I wanted to find out which of 14 crystals of space group Imm2 had a band gap of 1.287 eV, within 0.100 eV. The candidates were calculated one at a time with HSE06 in VASP 6.6.1. The atomic positions and cell shapes came from an earlier relaxation with r2SCAN. Before the search began, the mean atomic mass of each candidate was known. It is given below.

| candidate | mean atomic mass (u) |
|---|---|
| In5AsP3N | 75.6 |
| AlGa6Sb7 | 92.7 |
| Al2InSbP2 | 58.7 |
| AlGa4Sb5 | 91.5 |
| Ga3In2As5 | 81.3 |
| Al4Ag3AuO8 | 47.3 |
| Hg3SeS2 | 124.1 |
| SrCaSn2O6 | 46.1 |
| GaIn2Sb2As | 103.0 |
| Al3AsPN | 33.5 |
| AlGaInAs3 | 72.7 |
| Hg3Te2Se | 156.0 |
| YAlGaN3 | 37.9 |
| MgZn2Se2S | 57.5 |

The choice was guided by earlier results for crystals of space group Imm2, in which a higher mean atomic mass was mostly found together with a smaller band gap.

I started with YAlGaN3, which gave 2.643 eV. Since the result was above the target, I moved to a higher mean atomic mass and took Ga3In2As5 (81.3 u). This gave 0.802 eV. The last two results, joined by a straight line, pointed to a mean atomic mass of about 69.9 u. The next candidate was therefore AlGaInAs3, with 72.7 u, and it gave 1.320 eV. This matched the target of 1.287 eV, and the search was stopped.